Among 8 crystals of space group Imm2, we seek a minimum direct gap of 0.68 eV, allowing a deviation of 0.05 eV. Calculations with r2SCAN in VASP proceed one candidate at a time. The starting point is the mean nearest-neighbour distance of each candidate, which earlier calculations supply as follows.

| candidate | mean nearest-neighbour distance (Å) |
|---|---|
| B3AsP2 | 1.973 |
| AlGa2Sb3 | 2.660 |
| In3AsP2 | 2.570 |
| Sc2GeTe2Se2 | 2.702 |
| Ga2InSb2As | 2.559 |
| LiNO2 | 1.496 |
| Al2GaAs3 | 2.456 |
| Mg2Cd3O5 | 2.052 |

The choice of the next candidate follows a trend seen in earlier results for crystals of space group Imm2: a larger mean nearest-neighbour distance mostly comes with a smaller minimum direct gap.

The search starts with Mg2Cd3O5. Its minimum direct gap is 0.97 eV. Too high a value calls for a larger mean nearest-neighbour distance. With 2.456 Å, Al2GaAs3 fits, and its calculation yields 1.99 eV. Contrary to the rule of thumb, Al2GaAs3 takes us further from the target. The mean nearest-neighbour distance alone does not decide the outcome, and the search goes on. Since the result exceeds the target, the next candidate has a larger mean nearest-neighbour distance. We take AlGa2Sb3 (2.660 Å) and find 0.86 eV. From a linear estimate through the last two points, the target requires a mean nearest-neighbour distance near 2.692 Å. The nearest remaining candidate is Sc2GeTe2Se2, at 2.702 Å, which gives 0.72 eV. With this crystal the search reaches its goal. It takes four runs in all.